For MgO (rock salt), the strain normal to the plane is to be brought to −0.52 %, within 0.05 %, by varying the biaxial strain in the (111) plane. Calculations with PBE in Quantum ESPRESSO 7.5 supply the values. No setting other than -1.6, -0.8, +0.8 and +1.6 % is available for a run.

Starting at −0.8 %, the calculation returns 0.26 %. So far the result is too high. It is known that a crystal that is stretched in a plane usually gets thinner across it. The search therefore moves to +1.6 %, which gives −0.53 %. This is within the tolerance, and the search ends.